# Finding a crystal with a target volume per atom among crystals of three elements

Here the search runs over crystals, not settings: 13 crystals of three elements, each calculated in turn with PET-OMAD-S+D3(BJ) in UPET, until one has a volume per atom of 28.29 Å³ within 0.70 Å³. Each candidate's mean atomic mass is already available:

| candidate | structure | mean atomic mass (u) |
|---|---|---|
| HfWO5 | I4mm | 63 |
| HgCdSe2 | P3m1 | 118 |
| H3C4N | P-1 | 8 |
| Mg5TeS4 | R3m | 38 |
| ZnP2O6 | Cc | 25 |
| Bi2Te2S | R3m | 141 |
| MgSiO3 | R-3 | 20 |
| Sb2Te2Se | R3m | 116 |
| NaSbF6 | Fm-3m | 32 |
| YAlO3 | P3m1 | 33 |
| Be2BrCl3 | Cm | 34 |
| Sb4SeS5 | Cm | 73 |
| BaTiO3 | C222_1 | 47 |

In earlier results for crystals of three elements, the volume per atom mostly rises with the mean atomic mass, so a higher mean atomic mass points to a larger volume per atom. This guides our choice.

The calculation for HfWO5, the first candidate, gives 19.01 Å³.

The result is below the target, so we move to a higher mean atomic mass. The crystal HgCdSe2, at 118 u, gives 27.55 Å³.

This lies below the target. A crystal with a higher mean atomic mass comes next, namely Bi2Te2S (141 u), and the result is 28.83 Å³.

That is close enough to the target of 28.29 Å³, so this crystal is the answer.